## Tuning the band gap of KNa2CuO2 (I4mm) by pressure

Target: a band gap of 2.038 eV for KNa2CuO2 (I4mm), within 0.020 eV. Calculations with r2SCAN in VASP 6.6.1 search over pressure. Only the settings 0, 4, 8 and 12 GPa are available for runs.

At 4 GPa, the result is 2.271 eV. Too high so far. With a single run the direction is unknown, so 12 GPa is tried next: 2.359 eV. The change moved the result away from the target. At 0 GPa, on the opposite side, it is 2.026 eV. That meets the target of 2.038 eV within tolerance. The search stops here, after three runs. Between runs, interpolation places exactly 2.038 eV near 0.20 GPa.